Finding the biaxial strain in the (001) plane at which LaLuAl2O6 (I-42m) reaches a given minimum direct gap

Question: which biaxial strain in the (001) plane gives LaLuAl2O6 (I-42m) a minimum direct gap of 3.83 eV, to within 0.01 eV? Runs with VASP 6.6.1 at the PBE level settle it. We can run at -1.5, -0.75, 0, +0.75 and +1.5 % and at no other setting.

Starting at 0 %, we obtain 3.91 eV.

That is too high, and one run does not show which way to go, so a second run follows at +1.5 %. It gives 4.04 eV.

From a straight line through the last two runs, the estimate is -0.92 %. The run at -0.75 %, nearest to it, gives 3.83 eV.

The target, 3.83 eV, is met within tolerance, and the search ends.